The aim is to find the strain along [0001] under uniaxial stress at which the density of Ga2SbAs (R3m) reaches 5.495 g/cm³, within 0.009 g/cm³. Calculations with PBEsol in GPAW are used to answer this. Calculations are available only at -3, -1.5, 0, +1.5 and +3 %, so the question can be answered only for these settings.

The search begins at 0 %, where the result is 5.411 g/cm³. It is known that stretching a crystal usually lowers its density. With the current value too low, the search therefore continues at -1.5 %, where the result is 5.458 g/cm³. From a straight line through the latest two points, the target is expected at about -2.7 %. The next run therefore uses -3 %, the closest available setting, and yields 5.501 g/cm³. In total three runs were needed, as this result falls within the tolerance.

The runs described above are listed below in the order in which they were carried out.

| strain (%) | density (g/cm³) |
|---|---|
| 0 | 5.411 |
| -1.5 | 5.458 |
| -3 | 5.501 |